### Finding the biaxial strain in the (001) plane that gives SiGeO4 (Cmmm) a target band gap

At which biaxial strain in the (001) plane does the band gap of SiGeO4 (Cmmm) reach 2.566 eV, within 0.010 eV? Calculations with WC in FLEUR MaX-R8.1 answer this. Each crystal structure had been relaxed with PBE beforehand. Calculations are available only at the following settings: -0.8, 0, +0.8 and +1.6 %.

At 0 %, the result is 2.648 eV. This is too high, and one run does not show which way to go. A second run at +0.8 % gives 2.560 eV. That falls within the tolerance, which ends the search. It took two runs in total. The runs, interpolated, give about +0.745 % as the setting for exactly 2.566 eV.